Among 15 crystals of space group I-4, a crystal with a minimum optical phonon frequency of 62.47 cm⁻¹, within 2.00 cm⁻¹, is sought. Candidates are calculated one after another with PET-OMAD-S, using UPET 0.3.1.

The candidates are listed below together with their mean atomic mass, which is known in advance.

| candidate | mean atomic mass (u) |
|---|---|
| TiZnCdSe4 | 77 |
| Ca2TiGeAs4 | 63 |
| VBi2PO8 | 52 |
| SiSnPb2P4 | 86 |
| LiIn2AgSe4 | 83 |
| GaCuSiSe4 | 68 |
| Zn4TeSe2S | 72 |
| Li2CdSiTe4 | 83 |
| In2CdTe4 | 122 |
| SiGeO4 | 27 |
| VInCd2As4 | 86 |
| GeSnS4 | 53 |
| In2CdS4 | 67 |
| ZnCuAgGeS4 | 55 |
| ZrSnSe4 | 88 |

Among crystals of space group I-4, earlier results indicate that a higher mean atomic mass mostly goes with a lower minimum optical phonon frequency. The search uses this as a guide. Beginning with SiGeO4, the calculation yields a minimum optical phonon frequency of 156.56 cm⁻¹. Because the result lies above the target, the choice falls on a crystal with a higher mean atomic mass, namely ZrSnSe4 (88 u). The calculated value is 44.12 cm⁻¹. Joining the last two results by a straight line places the target near a mean atomic mass of 78 u. Among the candidates left, TiZnCdSe4 (77 u) is the closest, and its calculation yields 56.80 cm⁻¹. On a linear estimate from the last two results, the target corresponds to a mean atomic mass of about 72 u. The nearest remaining candidate is Zn4TeSe2S, with 72 u. It gives 63.87 cm⁻¹. This crystal is therefore the one sought, and the search ends here.